The aim is to find, among 10 crystals of space group P-3m1 that contain tin, one with a maximum zone-centre phonon frequency without LO shift of 284.80 cm⁻¹, to within 10.00 cm⁻¹. Candidates are calculated one after another with LDA, using CP2K 2026.2.

The table below collects the volume per atom for every candidate, as found in earlier calculations.

```json
[
  {"candidate": "Al2CdSnO6", "volume per atom (Å³)": 11.062},
  {"candidate": "ZnNiSn2", "volume per atom (Å³)": 18.097},
  {"candidate": "SnPb2Te2S", "volume per atom (Å³)": 28.870},
  {"candidate": "Sn6SeS5", "volume per atom (Å³)": 23.471},
  {"candidate": "AgSn", "volume per atom (Å³)": 21.022},
  {"candidate": "GeSnTe4", "volume per atom (Å³)": 28.296},
  {"candidate": "Si5Sn", "volume per atom (Å³)": 21.510},
  {"candidate": "TiSnS4", "volume per atom (Å³)": 19.525},
  {"candidate": "TiSnSe4", "volume per atom (Å³)": 22.526},
  {"candidate": "Ge3Sn", "volume per atom (Å³)": 24.513}
]
```

Earlier results for crystals of space group P-3m1 that contain tin show that those with a larger volume per atom mostly have a lower maximum zone-centre phonon frequency without LO shift. This guides the choice of the next candidate. We start with Sn6SeS5. Its maximum zone-centre phonon frequency without LO shift comes out as 229.38 cm⁻¹. The value falls short, so the next choice is TiSnSe4, with a smaller volume per atom of 22.526 Å³. It comes out at 276.60 cm⁻¹. So this crystal meets the target 284.80 cm⁻¹, and no further candidates need to be checked.